The aim is to establish the pressure for which the lattice parameter a of CdPbH4 (P4/mmm) lies within 0.0080 Å of 3.6118 Å. To this end, runs at several settings were made with PBE in VASP. The available settings are restricted to 0, 2, 4, 6 and 8 GPa, and no intermediate values can be computed.

Starting at 0 GPa, one obtains 3.7699 Å.

The value obtained so far is too high. Since pressure usually shortens the lattice parameters, the next run is made at 4 GPa, which gives 3.6799 Å.

The previous step was in the correct direction but insufficient. Continuing to 8 GPa gives 3.6089 Å.

It agrees with the target of 3.6118 Å within the tolerance, which concludes the search.

Interpolated between the runs, the exact target of 3.6118 Å lies at approximately 7.84 GPa.